Goal: the biaxial strain in the (0001) plane at which the in-plane stress of SiP2O7 (P6_3/m) reaches 1.6 GPa, within 0.3 GPa. Calculations with PBEsol in VASP answer this. Calculations can be run at -2, -1, +1 and +2 % and at no other settings.

The first run, at −1 %, gives −1.5 GPa. It is known that more stretching needs more tensile stress. With the value too low, the next setting is +1 %, and it gives 1.4 GPa. The run at +1 % gives 1.4 GPa, which meets the target. The search ends after two runs.